**Crystals that contain tin: screening by band gap**

This entry searches 11 crystals that contain tin for a band gap of 4.547 eV, allowing a deviation of 0.100 eV. Each candidate is calculated separately with r2SCAN in VASP. All structures used here were first relaxed with LDA.

The following table gives the mean atomic mass of every candidate, which is available beforehand:

| candidate | structure | mean atomic mass (u) |
|---|---|---|
| ZrGe2SnO6 | P4/mmm | 45 |
| Cd2SnTeSe2 | I4/mmm | 105 |
| Cu3Ag2PdSn2 | Pm | 94 |
| RhSn | P2_13 | 111 |
| Si3SnO8 | Cmmm | 28 |
| SiSn3S8 | R-3m | 53 |
| SnSiO4 | Cmmm | 35 |
| Mg2ZrSnO6 | P4/mmm | 35 |
| HfSnPb2O6 | P4/mmm | 81 |
| Si2Ge3Sn2C | Cmm2 | 65 |
| Ba2TaSnO6 | P4/mmm | 67 |

Within crystals that contain tin, earlier calculations show that a smaller band gap mostly accompanies a higher mean atomic mass. Candidates are chosen with this in mind.

The first candidate is RhSn, for which the band gap comes out as 0.000 eV. Being too low, this result points to a crystal with a lower mean atomic mass. The choice falls on Si3SnO8 (28 u), which yields 4.544 eV. This crystal therefore meets the requirement, and the search ends.